For WO3 (P4/nmm), we search for the biaxial strain in the (001) plane that yields a band gap of 0.60 eV within 0.01 eV, running PBE calculations in VASP. Only the settings -1.2, 0, +1.2 and +2.4 % enter the calculations, so the answer must come from among them.

A first run at 0 % returns 0.58 eV.

We need a second point to find the direction, as the result is too low. At +1.2 %, the calculation yields 0.55 eV.

The linear estimate from the last two runs points to about −0.8 %. We run the nearest available setting, −1.2 %, and obtain 0.60 eV.

At −1.2 % the calculation yields 0.60 eV, close enough to 0.60 eV, so three runs suffice.